**Reaching a target maximum zone-centre phonon frequency without LO shift in ZrZnAgC2 (I-4m2) by varying the pressure**

Which pressure gives ZrZnAgC2 (I-4m2) a maximum zone-centre phonon frequency without LO shift of 663.3 cm⁻¹, within 3.0 cm⁻¹? We find out by calculation with PBE in the unnamed code. Only the settings 0, 1.5, 3 and 6 GPa are open to us.

We begin at 0 GPa. The result is 605.2 cm⁻¹. The first run used an extreme setting. Its value is too low. Only settings on one side remain. The next run uses 3 GPa. It gives 635.8 cm⁻¹. A straight line through the last two runs reaches the target at about 5.7 GPa. The nearest available setting is 6 GPa. It gives 663.3 cm⁻¹. This falls within the tolerance. No further runs are needed.